The target is an electron affinity of 3.60 eV, within 0.03 eV, and the candidates are 10 films that contain gallium. Calculations with PBE in VASP are run for one of them at a time.

Before choosing, we list the band gap of each candidate, which earlier calculations have already provided.

| candidate | crystal structure | film | band gap (eV) |
|---|---|---|---|
| Ga3As2P(010) | Imm2 | 12.0 Å | 1.05 |
| Al2Ga3Sb5(11-20) | – | 9 Å, Sb at the surface | 0.71 |
| Ga2SbP(110) | – | 9 Å, P at the surface | 0.32 |
| GaInTe2(11-20) | R-3m | 8.6 Å | 0.15 |
| AlGa2P3(100) | Cmc2_1 | 11.6 Å | 1.69 |
| AlGa4Sb5(11-20) | R3m | 8.8 Å | 0.61 |
| Ga4InAs5(11-20) | R3m | 8.3 Å | 1.03 |
| AlGaS3(100) | C2/m | 22.7 Å | 1.39 |
| GaIn4P5(11-20) | R3m | 4.2 Å | 1.86 |
| Ga2S3(010) | Cc | 9.8 Å | 1.82 |

Earlier results for films that contain gallium show that those with a larger band gap mostly have a smaller electron affinity, and this guides the choice.

We start with Ga2S3(010), which gives 4.41 eV. That is too high, so we turn to a crystal with a larger band gap: GaIn4P5(11-20), whose band gap is 1.86 eV. It gives 3.59 eV. This is the crystal we were looking for, and the search ends here.